Finding the pressure that gives CdGeO3 (R-3c) a chosen lattice parameter a

This section looks for the pressure that gives CdGeO3 (R-3c) a lattice parameter a of 5.142 Å, allowing a tolerance of 0.006 Å. The calculations were carried out with LDA in SIESTA 5.4.2. In practice, runs were possible at the following settings and no others: 0, 5, 10 and 20 GPa.

A first run was made at 0 GPa, and the result is 5.266 Å. It is known that pressure usually shortens the lattice parameters. As the result up to this point was too high, this pointed towards 5 GPa, which gave 5.230 Å. A linear estimate from the last two runs puts the target at roughly 17.2 GPa, so the next run was at 20 GPa, the closest setting available. It gives 5.145 Å. The result is within the tolerance of the target, so the search finished after three runs.